The task was to find a crystal with a Debye temperature of 103.24 K, within 6.00 K, among 9 crystals that contain rubidium. Calculations used PET-MAD-S 1.6 in UPET 0.3.1, one crystal after another.

The mean atomic mass did not need calculating. It was known for all candidates, as follows.

```
candidate           mean atomic mass (u)
CsRbHfF6 (P3m1)                    56.76
CsRb3Ba4I12 (Pm)                  123.07
Cs2Rb2PCl (R-3m)                   83.86
RbNaF2 (P4/mmm)                    36.61
Rb2Na2Se3S3 (Cm)                   55.00
Cs3RbCl4 (Im-3m)                   78.25
RbKSr2Cl6 (Cmmm)                   51.25
CsRbBa2I6 (Pmn2_1)                125.44
RbKCu6S4 (Cm)                      52.84
```

Earlier results for crystals that contain rubidium showed a pattern. Those with a higher mean atomic mass mostly had a lower Debye temperature. This guided the choice. We started with Cs2Rb2PCl. It gave 128.38 K. That was too high. So a crystal with a higher mean atomic mass came next: CsRb3Ba4I12, with 123.07 u. It gave 108.27 K. That result lay within the tolerance. This was the crystal looked for, found after two runs.